Search over pressure for a set volume per atom in Al2O3 (R-3c)

For Al2O3 (R-3c), the question is which pressure gives a volume per atom of 8.36 Å³, to within 0.01 Å³. It is answered with PBEsol calculations in VASP 6.6.1. Runs can be performed only at 0, 1.5, 3, 4.5 and 6 GPa.

At 0 GPa, the first result is 8.56 Å³. Current value: too high. As pressure lowers the volume per atom, the search turns to 1.5 GPa, which returns 8.51 Å³. By a linear estimate the target lies at about 6.0 GPa. The nearest setting is 6 GPa, and it returns 8.37 Å³. That is close enough to 8.36 Å³, and the search finishes here.